## HfZnCdGeO6 (R3): adjusting biaxial strain in the (0001) plane to reach a chosen mean nearest-neighbour distance

At which biaxial strain in the (0001) plane does HfZnCdGeO6 (R3) have a mean nearest-neighbour distance of 1.992 Å, within 0.001 Å? We answer this question with PET-OMat-S calculations in UPET. For this question, the available settings are 0, +0.75, +1.5 and +2.25 %, and we cannot compute any values in between.

The first run, at 0 %, gives 1.985 Å.

The current value is too low, and stretching a crystal usually moves its atoms apart. The next setting is therefore +0.75 %. It returns 1.992 Å. This meets the target of 1.992 Å within the tolerance, and the search finishes after two runs.